The goal is a density of 5.0 g/cm³, within 0.2 g/cm³, among 13 crystals that contain magnesium. We calculate candidates one by one with MACE-MPA-0 in MACE 0.3.16.

The following table gives the mean atomic mass, known in advance, for each candidate.

```
candidate,mean atomic mass (u)
NaMgBO3 (C2/c),17.68
MgZn2Te3 (P6_3mc),89.64
MgCd5O6 (Cm),56.86
Mg2SnO4 (spinel),33.05
MgO (P4_2/mnm),20.15
Mg2MnB6 (C2/m),18.71
Mg3MnZn2O6 (P3m1),29.55
MgZn2O3 (C2/m),33.84
MgCdO2 (R-3m),42.18
MgCd3O4 (Pmmm),53.19
MgZn2Hg2O5 (C2/m),63.62
Mg2ZnPd (P4/mmm),55.10
MgZnAlCuTe4 (I-4),86.33
```

Among crystals that contain magnesium, a higher mean atomic mass mostly goes with a higher density, according to earlier results. This guides which candidate we try.

For MgZn2Hg2O5, the first candidate, we get 8.6 g/cm³. We need a lower result, so we take NaMgBO3, with a lower mean atomic mass of 17.68 u. The calculation gives 2.8 g/cm³. From the last two points, a straight line gave about 35.11 u for the mean atomic mass at the target. MgZn2O3, with 33.84 u, was nearest among those left and gave 5.6 g/cm³. Fitting a straight line to the last two results gives about 30.38 u for the mean atomic mass. The closest candidate left is Mg3MnZn2O6 (29.55 u), which yields 3.9 g/cm³. We need a higher result, so we take Mg2SnO4, with a higher mean atomic mass of 33.05 u. The calculation gives 4.7 g/cm³. After five runs, no remaining candidate has a mean atomic mass between 33.05 u and 33.84 u, which is where the results and the search rule put the wanted crystal. The closest result comes from Mg2SnO4, with 4.7 g/cm³.